Question for this entry: which of the 12 films that contain rhodium reaches a density of states near the Fermi level of 0.25 states/eV per atom (within 0.04 states/eV per atom)? Each candidate gets its own PBEsol calculation in VASP 6.6.1. Listing the mean nearest-neighbour distance of each candidate, taken from calculations done before:

```
candidate        crystal structure                     film  mean nearest-neighbour distance (Å)
Hf2VRh(110)                 P4/mmm                    6.8 Å                               2.7181
FePdRh2(110)                     –   8 Å, Fe at the surface                               2.5688
NiRhAs(100)                 P4/nmm                    7.1 Å                               2.3507
FeRh(110)                CsCl type                   10.5 Å                               2.5315
AlRh3(0001)               P6_3/mmc                    6.5 Å                               2.6131
MnFeRh2(110)                     –   8 Å, Fe at the surface                               2.5318
Al4CoRh2Ru(110)               P4mm                    6.2 Å                               2.4995
Rh3Ir2(111)                      –  11 Å, Ir at the surface                               2.6565
RhMo(11-20)                WC type                    6.9 Å                               2.6102
Rh2P(111)             antifluorite                   15.8 Å                               2.3637
Al2RhIr(110)                P4/mmm                    6.3 Å                               2.5443
NiRh2Si2(0001)                   –  10 Å, Ni at the surface                               2.3468
```

Previous results for films that contain rhodium link a larger mean nearest-neighbour distance with a higher density of states near the Fermi level in most cases, and I choose the next candidate with that in mind.

I started with Rh3Ir2(111) and got 1.31 states/eV per atom. To bring the value down I chose Rh2P(111), whose mean nearest-neighbour distance of 2.3637 Å is smaller. Its result is 0.38 states/eV per atom. That is too high, so next is a crystal with a smaller mean nearest-neighbour distance: NiRh2Si2(0001), at 2.3468 Å. It gives 0.27 states/eV per atom. Good enough: this crystal meets the target, and it took three runs.